Search over 15 crystals of space group Pm that contain nitrogen for a formation energy of -0.998 eV/atom, within 0.060 eV/atom. One PBEsol calculation per candidate, run in VASP 6.6.1.

From earlier calculations, the volume per atom of each candidate is known:

| candidate | volume per atom (Å³) |
|---|---|
| Ta2WCN2 | 11.182 |
| Y2Sc4GaInN8 | 11.913 |
| Zr4HfWN6 | 11.374 |
| Sc2GaInN4 | 13.705 |
| YAl4Ga3N8 | 11.625 |
| Zr3SiGe2N8 | 14.246 |
| Al6As4PN | 19.889 |
| Ga3InAs2N2 | 17.397 |
| HfTiMo2N2 | 12.481 |
| GaAl3N4 | 10.688 |
| Y2AlBN4 | 11.107 |
| Al6GaInN8 | 11.150 |
| GaInSbN | 21.811 |
| ZrHfTi4N6 | 10.144 |
| Sc3In2As3N8 | 14.753 |

Earlier results for crystals of space group Pm that contain nitrogen show that those with a larger volume per atom mostly have a higher formation energy. This guides the choice of the next candidate.

1. First candidate: Zr4HfWN6, formation energy -1.661 eV/atom.
2. To bring the value up, Sc3In2As3N8 is chosen for its larger volume per atom (14.753 Å³). Result: -0.415 eV/atom.
3. Drawing a straight line through the last two results gives about 13.172 Å³ for the volume per atom. Of those left, Sc2GaInN4 (13.705 Å³) is nearest: -1.011 eV/atom.

That is within the tolerance around the target of -0.998 eV/atom, so this crystal is the answer. The search took three runs.